**Finding among crystals of space group Pm that contain silicon a crystal with a target shear modulus**

We searched among 12 crystals of space group Pm that contain silicon for one with a shear modulus of 52.4 GPa, within 1.0 GPa, calculating the shear modulus of one candidate at a time with SevenNet-l3i5 in SevenNet.

The table below lists the formation energy of each candidate, taken from earlier calculations.

```
candidate,formation energy (eV/atom)
Ni6Ir2Si3Ge,-0.4977
ZrTaW2Si4,-0.3527
Hf2NiPtSi4,-0.5601
Si5Sn2Pb,0.2697
Si3Ge3Sn2,0.0770
CoNi2IrSi4,-0.5759
Ni3PtSi2Pb2,-0.2915
VNi2Pd3Si2Ge,-0.5113
Si3Sn2Pb3,0.3436
PdRu3Si3Ge,-0.5171
V2NiPt5Si8,-0.6130
TaNbIr4Mo2Si4,-0.7179
```

For crystals of space group Pm that contain silicon, earlier results indicated that a higher formation energy mostly went with a lower shear modulus. We used this to choose among the candidates. For the first candidate, Si3Ge3Sn2, the calculation gave 26.8 GPa. The value lay below the target, so the search moved to a lower formation energy. For Ni6Ir2Si3Ge, with -0.4977 eV/atom, the calculation gave 41.4 GPa. The last value fell short of the target, so TaNbIr4Mo2Si4, with its lower formation energy of -0.7179 eV/atom, was calculated next, giving 61.0 GPa. From the last two results, a linear estimate gave a formation energy of about -0.6213 eV/atom. Of those not yet calculated, V2NiPt5Si8 was nearest at -0.6130 eV/atom. It gave 52.3 GPa. The value was close enough to 52.4 GPa, and the search stopped with this crystal.